Which of 9 crystals that contain gold has a maximum zone-centre phonon frequency without LO shift of 303 cm⁻¹, within 6 cm⁻¹? The maximum zone-centre phonon frequency without LO shift is calculated with LDA in SIESTA 5.4.2, one candidate at a time.

Earlier calculations give the following values of bulk modulus for the candidates:

```
candidate     structure  bulk modulus (GPa)
AlGaAu     half-Heusler                 108
LiAuS2             Pnnm                  53
CdAu3Sn            P3m1                 128
LiGa2Au         Heusler                  86
MgAuP             P-62m                 110
InAgAu3            P3m1                 129
ZnGaAu     half-Heusler                 110
CuAuSn2            Pmma                  99
GaAu3        Cu3Au type                 163
```

The choice is guided by earlier results for crystals that contain gold: where the bulk modulus is higher, the maximum zone-centre phonon frequency without LO shift is mostly lower.

Starting with CuAuSn2 gives 226 cm⁻¹.

Too low, hence a lower bulk modulus. LiAuS2, at 53 GPa, gives 334 cm⁻¹.

To bring the value down, LiGa2Au with a higher bulk modulus (86 GPa) is calculated next: 303 cm⁻¹.

With the result inside the tolerance of the target, this crystal is the one sought. The search took three runs.